This page tracks a search: what pressure brings the density of CdS (wurtzite) to 4.853 g/cm³, to within 0.010 g/cm³? The calculations use PET-MAD-S 1.6 in UPET. We pick the answer from 0, 1, 2, 3 and 4 GPa, because those are the only settings we can run.

We begin with 0 GPa, which gives 4.731 g/cm³. So far the result is too low. We know that pressure raises the density, so the next run uses 2 GPa and gives 4.880 g/cm³. The runs at 0 GPa and 2 GPa enclose the target, so we pick 1 GPa between them and obtain 4.807 g/cm³. Our runs at 1 GPa and 2 GPa enclose 4.853 g/cm³, but both miss it by more than the tolerance, and no setting lies between them. We therefore report 2 GPa as the closest, with 4.880 g/cm³. A linear estimate places 4.853 g/cm³ at about 1.6 GPa.